Searching crystals of space group I-42m for a given maximum zone-centre phonon frequency without LO shift

Which of these 13 crystals of space group I-42m has a maximum zone-centre phonon frequency without LO shift of 275.4 cm⁻¹, within 20.0 cm⁻¹? Each candidate is calculated in turn, with MACE-MPA-0 in MACE. Below is the volume per atom for each candidate, taken from earlier calculations.

```
candidate,volume per atom (Å³)
SrCaTa2O6,13.0
CaZr2PbO6,14.1
SrSn2PbO6,13.8
ZnAu2SnS4,23.2
HfAu4S4,23.0
VAu3O4,16.1
BaCaHf2O6,14.0
KLi2PS4,21.9
SrRu2PbO6,12.7
ZnCu2PbSe4,24.7
SrZr2PbO6,14.5
BaZr2PbO6,15.0
LiHf2BiO6,13.3
```

Earlier data on crystals of space group I-42m help here. Those with a larger volume per atom tend to have a lower maximum zone-centre phonon frequency without LO shift. So the volume per atom points to the next candidate. The search begins with VAu3O4, whose maximum zone-centre phonon frequency without LO shift is 760.2 cm⁻¹. Since the result is too high, the next candidate has a larger volume per atom. This is ZnCu2PbSe4, with 24.7 Å³. Its result: 196.0 cm⁻¹. Linear estimate from the last two results: a volume per atom of about 23.5 Å³. The nearest remaining candidate is ZnAu2SnS4 (23.2 Å³). Result: 278.7 cm⁻¹. This crystal matches the target 275.4 cm⁻¹. The search stops after three runs.